Using MACE at the MACE-MPA-0 level, we looked for a crystal among 14 crystals that contain zinc whose formation energy is -1.704 eV/atom, within 0.080 eV/atom, one calculation at a time.

Previous calculations provide the volume per atom for every candidate, listed below.

| candidate | volume per atom (Å³) |
|---|---|
| Zn5CuO6 (P3m1) | 12.3 |
| ZnHg2Te3 (Imm2) | 34.5 |
| MgZnO2 (Pmmn) | 9.9 |
| Zn5CdSe4S2 (R3) | 23.5 |
| EuZnS2 (R-3m) | 21.0 |
| Mg2Zn9SnO12 (P31m) | 12.9 |
| LiZn (P4_2/mmc) | 14.7 |
| ZnIn2O4 (spinel) | 13.2 |
| ZnHg3S4 (P-43m) | 25.2 |
| ScZnAuC2 (P-4m2) | 14.8 |
| MnZnAl9Mo (P-6m2) | 16.0 |
| ZnIn2SiO6 (P-6m2) | 12.2 |
| LaZnNi4 (P-6m2) | 15.0 |
| Zn3Ni3Pb2 (Pmm2) | 17.3 |

For crystals that contain zinc, earlier results show that a larger volume per atom mostly goes with a higher formation energy. The choice of candidate follows this.

The search starts with ZnHg2Te3, giving -0.285 eV/atom. The result is above the target, so we moved to ZnHg3S4, whose volume per atom is smaller at 25.2 Å³. It gives -0.293 eV/atom. The value is too high, so the next candidate, LiZn, has a smaller volume per atom (14.7 Å³). It yields -0.181 eV/atom. LiZn does not follow the rule of thumb: its result lies further from the target, so the volume per atom alone is not enough. We continued. As the last result is too high, we pick MgZnO2, whose volume per atom of 9.9 Å³ is smaller, and find -2.134 eV/atom. From the last two runs, a linear estimate points to a volume per atom of about 11.0 Å³. ZnIn2SiO6, with 12.2 Å³, is closest among the rest and yields -1.817 eV/atom. The last two results, taken on a straight line, point to a volume per atom near 13.0 Å³. Next is Mg2Zn9SnO12, closest at 12.9 Å³. It gives -1.697 eV/atom. That identifies the crystal sought, and no further candidates are needed.